The search looks for the pressure that brings the effective electron mass of NaMnPO4 (Pnma) to 0.931 mₑ within 0.020 mₑ, using r2SCAN calculations in the unnamed code. Only the settings 0, 3, 6, 9 and 12 GPa are available for runs.

Starting at 0 GPa, the result is 0.464 mₑ. The first run used an end of the available range and gave a value below the target. Only settings on one side remain, so 6 GPa is run next. It gives 0.610 mₑ. The last step moved toward the target without reaching it. At 12 GPa, further on, the result is 0.978 mₑ. With the target between the results at 6 GPa and 12 GPa, the run at 9 GPa gives 0.924 mₑ. With this result inside the tolerance, the search for 0.931 mₑ is complete. Interpolation between the runs puts an exact 0.931 mₑ at about 9.39 GPa.